Calculations with PBE in VASP are used to find the strain along [0001] under uniaxial stress at which the mean nearest-neighbour distance of HfTi2Nb2N5 (R3m) comes to 2.1869 Å, allowing a deviation of 0.0005 Å. The available settings are restricted to -2, -1, 0, +1 and +2 %, and no intermediate values can be computed.

The search begins at 0 %, where the value obtained is 2.1818 Å. At this stage the result is too low. It is known that stretching a crystal usually moves its atoms apart, and the search therefore moves to +2 %, where the value is 2.1870 Å. This value lies within the tolerance, so no further runs are needed.